Among 8 crystals that contain sulfur, a crystal with a density of 3.784 g/cm³ (tolerance 0.100 g/cm³) is sought. Each candidate is calculated separately with PET-OMAD-S in UPET. Known values of mean atomic mass for all candidates:

```json
[
  {"candidate": "Ge2TeS (P4/mmm)", "mean atomic mass (u)": 76},
  {"candidate": "Re3As2S3 (P-62m)", "mean atomic mass (u)": 101},
  {"candidate": "Ge3TeSeS (P3m1)", "mean atomic mass (u)": 76},
  {"candidate": "Mg2SeS (P-4m2)", "mean atomic mass (u)": 40},
  {"candidate": "La4Se3S (Pm-3m)", "mean atomic mass (u)": 103},
  {"candidate": "CdPbS2 (P4/mmm)", "mean atomic mass (u)": 96},
  {"candidate": "Na2Ag2SeS (P4mm)", "mean atomic mass (u)": 62},
  {"candidate": "Ge3SnS4 (Cm)", "mean atomic mass (u)": 58}
]
```

Selection rule, valid for crystals that contain sulfur: a higher mean atomic mass mostly indicates a higher density, according to earlier results.

1. For Ge2TeS, the first crystal calculated, the density comes out as 5.573 g/cm³.
2. The value is too high. Ge3SnS4, with its lower mean atomic mass of 58 u, is calculated next and yields 4.668 g/cm³.
3. From a linear estimate, the target corresponds to a mean atomic mass near 40 u. Mg2SeS, with 40 u, is the nearest remaining choice and gives 2.729 g/cm³.

Outcome: no match. Expected range of mean atomic mass, derived from the results so far and the search rule: 40 u to 58 u. Untried candidates within this range: none. Closest computed value: 4.668 g/cm³, for Ge3SnS4. Runs performed: three runs.